Which of the crystals that contain germanium has the wanted shear modulus

9 crystals that contain germanium. Looking for a shear modulus of 70 GPa (within 2 GPa). One calculation per candidate, SevenNet-l3i5 in SevenNet 0.13.0. Each candidate already has a calculated formation energy. The values are below.

```
candidate            formation energy (eV/atom)
Co3IrSi3Ge (R3)                          −0.519
Li4TaNb3Ge4O20 (Pm)                      −2.216
Co2Ir2Si3Ge (Pm)                         −0.528
Fe2Si3Ge (I4mm)                          −0.324
Si3GeC2 (Cm)                              0.126
Si7Ge2Sn2C (Cm)                           0.238
GeSnTeSe (R3m)                           −0.268
CoNiPt2Ge4 (Pm)                          −0.387
TiTa2Si4Ge2 (C222)                       −0.427
```

For crystals that contain germanium, a higher formation energy mostly goes with a lower shear modulus. That is from earlier results. We use it to pick the next candidate.

Started with TiTa2Si4Ge2. Got 74 GPa. The value is too high. With a higher formation energy of −0.268 eV/atom, GeSnTeSe is next and gives 15 GPa. From the last two results, a straight line points to a formation energy of about −0.416 eV/atom. Ran CoNiPt2Ge4 (−0.387 eV/atom): 35 GPa. End of search. Going by the results and the rule used, the formation energy we want is between −0.427 eV/atom and −0.387 eV/atom. No candidate left to try is in that window. Nearest so far: TiTa2Si4Ge2 (74 GPa).